### Tuning the band gap of Ga2O3 (C2/m) by strain along [010] under uniaxial stress

The question addressed is which strain along [010] under uniaxial stress gives Ga2O3 (C2/m) a band gap of 2.08 eV to within 0.01 eV. The answer comes from a series of PBEsol calculations in VASP 6.6.1. Calculations are limited to a fixed set of settings, namely 0, +1.2, +2.4 and +3.6 %.

The search begins at +1.2 %, where the calculation gives 2.17 eV. This is too high, and a single run does not show which way the setting should move, so a second run follows at +3.6 %. It gives 2.06 eV. The results at +1.2 % and +3.6 % lie on opposite sides of the target. The run at +2.4 %, placed between them, returns 2.12 eV. Between +2.4 % and +3.6 %, two neighbouring settings, the result crosses the target of 2.08 eV, although neither run lands within the tolerance. The workflow reports +3.6 % as the closest, with 2.06 eV, and notes that interpolating linearly between the two results gives about +3.2 %.